**Finding the pressure that gives TiSiO4 (F-43m) a chosen volume per atom**

This section asks what pressure brings the volume per atom of TiSiO4 (F-43m) to 20.23 Å³. A tolerance of 0.05 Å³ applies, and the calculations use PBEsol in Quantum ESPRESSO 7.5. The accessible settings are limited to 0, 2, 4 and 6 GPa.

Starting at 0 GPa, the calculation returns 20.58 Å³.

So far the value is too high. The relevant fact is that pressure lowers the volume per atom. Accordingly, 2 GPa is tried next. Its result is 20.24 Å³.

With this value the target is reached within the tolerance. The search is complete.